### Search over biaxial strain in the (001) plane for a chosen maximum zone-centre phonon frequency without LO shift of Ge (diamond)

Using rev-vdW-DF2 in VASP, I searched for the biaxial strain in the (001) plane at which Ge (diamond) has a maximum zone-centre phonon frequency without LO shift of 268.66 cm⁻¹, to within 0.50 cm⁻¹. The available runs cover 0, +1.2, +2.4 and +3.6 % and nothing in between.

At +1.2 % the result is 270.12 cm⁻¹. Since the result is too high and one point gives no direction, I add a run at 0 %. It gives 280.28 cm⁻¹. The value moved the wrong way, so the next run is at +2.4 %, on the opposite side: 267.64 cm⁻¹. No available setting hits the target of 268.66 cm⁻¹ within the tolerance. It lies between the results of +1.2 % and +2.4 %, which are next to each other. Of these two, +2.4 % comes closest, giving 267.64 cm⁻¹. By a straight line between them, the target would be reached at about +1.9 %.